Which of 16 crystals that contain oxygen reaches a density of 2.813 g/cm³, within 0.200 g/cm³? We answer by computing candidates in turn with PBE+D3 in SIESTA.

Each candidate is listed with its known mean atomic mass.

```json
[
  {"candidate": "SiO2", "structure": "P3_221", "mean atomic mass (u)": 20.0},
  {"candidate": "Ag3PO3", "structure": "R3c", "mean atomic mass (u)": 57.5},
  {"candidate": "Na2ZnSiO4", "structure": "C222_1", "mean atomic mass (u)": 25.4},
  {"candidate": "LaOF", "structure": "P4/nmm", "mean atomic mass (u)": 58.0},
  {"candidate": "MgZnAl4O8", "structure": "F-43m", "mean atomic mass (u)": 23.3},
  {"candidate": "Ba3In2S3O3", "structure": "Imm2", "mean atomic mass (u)": 71.4},
  {"candidate": "SiPbO3", "structure": "cubic perovskite", "mean atomic mass (u)": 56.7},
  {"candidate": "MgZnSi2O6", "structure": "R3", "mean atomic mass (u)": 24.2},
  {"candidate": "Al2GaInSiO8", "structure": "Cm", "mean atomic mass (u)": 30.4},
  {"candidate": "SnPbO3", "structure": "R3c", "mean atomic mass (u)": 74.8},
  {"candidate": "Na4SiGeO6", "structure": "Cm", "mean atomic mass (u)": 24.1},
  {"candidate": "ZnAl2O4", "structure": "spinel", "mean atomic mass (u)": 26.2},
  {"candidate": "LaClO", "structure": "P4/nmm", "mean atomic mass (u)": 63.5},
  {"candidate": "CdSnO3", "structure": "R32", "mean atomic mass (u)": 55.8},
  {"candidate": "SrSnO3", "structure": "R-3", "mean atomic mass (u)": 50.9},
  {"candidate": "SiGeAs2O", "structure": "P2_1", "mean atomic mass (u)": 53.3}
]
```

Previous results on crystals that contain oxygen indicate that the density is mostly higher where the mean atomic mass is higher. The search relies on this trend. Our first candidate, LaClO, yields 5.397 g/cm³. The value lies above the target, so we move to a lower mean atomic mass. Al2GaInSiO8 has 30.4 u and gives 4.734 g/cm³. The result is too high. We therefore pick a crystal with a lower mean atomic mass: SiO2, at 20.0 u. It gives 2.707 g/cm³. This crystal is therefore the one sought, and the search ends.